Determination of the strain along [11-20] under uniaxial stress that sets the volume per atom of CoNiPt (P3m1)

To find the strain along [11-20] under uniaxial stress giving CoNiPt (P3m1) a volume per atom of 13.044 Å³ (tolerance 0.005 Å³), a series of SevenNet-l3i5 calculations was run in SevenNet. Calculations are available only at the following settings: -0.75, 0, +0.75 and +1.5 %.

A first calculation at +1.5 % yields 13.100 Å³.

Stretching a crystal usually gives it more volume, and the value so far is too high. The next run accordingly uses 0 % and yields 13.041 Å³.

This is within the tolerance, and the search ends.

Interpolated between the calculated settings, the point at which the value equals 13.044 Å³ lies at about +0.076 %.